**Solution: choosing the strain along [1-100] under uniaxial stress that gives ZrHf4CN4 (R3m) its wanted volume per atom**

Problem: at which strain along [1-100] under uniaxial stress does the volume per atom of ZrHf4CN4 (R3m) reach 12.020 Å³, within 0.010 Å³? Calculations with PBE in VASP answer this. The setting must be one of -1.2, 0, +1.2 and +2.4 %, as no other runs are possible.

Starting at +2.4 %, the result is 12.088 Å³. The value so far is too high. Since stretching a crystal usually gives it more volume, the next setting is 0 %, which gives 11.954 Å³.

A straight line through the last two runs reaches the target at about +1.2 %. The nearest available setting is +1.2 %, which gives 12.020 Å³. Here the result meets the target of 12.020 Å³ within the tolerance, and the search is finished.

Listed below, in order of execution, are the runs described so far.

| strain (%) | volume per atom (Å³) |
|---|---|
| 2.4 | 12.088 |
| 0 | 11.954 |
| 1.2 | 12.020 |